At which strain along [0001] under uniaxial stress does the density of B6O (R-3m) come to 2.691 g/cm³, within 0.005 g/cm³? We answer this with calculations using r2SCAN in VASP. Only the settings -4.5, -3, -1.5 and 0 % were available for the calculations.

The search begins at −1.5 %, with a result of 2.655 g/cm³.

The value so far is too low. Since stretching a crystal usually lowers its density, the next setting should lie on the side that corrects this, so we try −3 %, which gives 2.689 g/cm³.

That is close enough to the target of 2.691 g/cm³, and the search stops after two runs.